## Finding the biaxial strain in the (001) plane that gives TaVF (Cm) the wanted density of states near the Fermi level

Here we search for the biaxial strain in the (001) plane at which the density of states near the Fermi level of TaVF (Cm) equals 0.566 states/eV per atom to within 0.007 states/eV per atom, using LDA in VASP. The workflow supports runs at 0, +1, +2 and +3 % and at no other settings.

The first run, at 0 %, gives 0.513 states/eV per atom.
A first run at the outermost setting gave a value that was too low. The only way to go from there is toward the other end, so we tried +1 % next and got 0.563 states/eV per atom.
This is close enough to the target of 0.566 states/eV per atom, and the search ends after two runs.